Question: at which pressure does the minimum direct gap of ScAlGa2N4 (P-42m) reach 4.2 eV, within 0.1 eV? Calculations with HSE06 in VASP 6.6.1 are used to find out. Structures used here were first relaxed at the PBEsol level. Calculations are limited to 0, 4, 8, 12 and 16 GPa.

Beginning with 4 GPa, the value comes out at 4.4 eV.

Too high so far, and one run does not show which way to go. A second run at 12 GPa gives 4.7 eV.

On a linear estimate the target lies at about -1.3 GPa. The closest setting that can be run is 0 GPa: 4.2 eV.

Target reached, and the search ends after three runs.